### A crystal with the wanted density among crystals that contain sulfur

Target: a density of 7.708 g/cm³, within 0.200 g/cm³, among 10 crystals that contain sulfur. Each candidate is calculated separately with optB86b-vdW in VASP. Known mean atomic mass for all candidates:

```json
[
  {"candidate": "In4Te2SeS", "structure": "P3m1", "mean atomic mass (u)": 103.2},
  {"candidate": "Al4TeSeS2", "structure": "P3m1", "mean atomic mass (u)": 47.3},
  {"candidate": "Pb3Se2S", "structure": "P-3m1", "mean atomic mass (u)": 135.3},
  {"candidate": "La2SO2", "structure": "P-3m1", "mean atomic mass (u)": 68.4},
  {"candidate": "ZrTiSe2S2", "structure": "P3m1", "mean atomic mass (u)": 60.2},
  {"candidate": "LiAgB2S4", "structure": "I-4", "mean atomic mass (u)": 33.1},
  {"candidate": "Hg5Se3S2", "structure": "I-4m2", "mean atomic mass (u)": 130.4},
  {"candidate": "ZrSeS", "structure": "P3m1", "mean atomic mass (u)": 67.4},
  {"candidate": "Al2GaAg3S6", "structure": "P31m", "mean atomic mass (u)": 53.3},
  {"candidate": "Sn2Se3S", "structure": "P3m1", "mean atomic mass (u)": 84.4}
]
```

For crystals that contain sulfur, previous results show the density is mostly higher where the mean atomic mass is higher. We use this to pick the next candidate.

1. La2SO2 goes first and comes out at 5.802 g/cm³.
2. Too low. Going to a higher mean atomic mass, I picked In4Te2SeS (103.2 u), which gives 5.391 g/cm³.
3. With In4Te2SeS, the result moved off target despite its mean atomic mass. The search goes on. Since the value is too low, we choose Pb3Se2S, which has a higher mean atomic mass of 135.3 u. The calculation yields 7.953 g/cm³.
4. The last two results, joined by a straight line, point to a mean atomic mass of about 132.2 u. Among the candidates left, Hg5Se3S2 is nearest, with 130.4 u, and gives 7.610 g/cm³.

Hg5Se3S2 meets the target of 7.708 g/cm³ with 7.610 g/cm³, after four runs.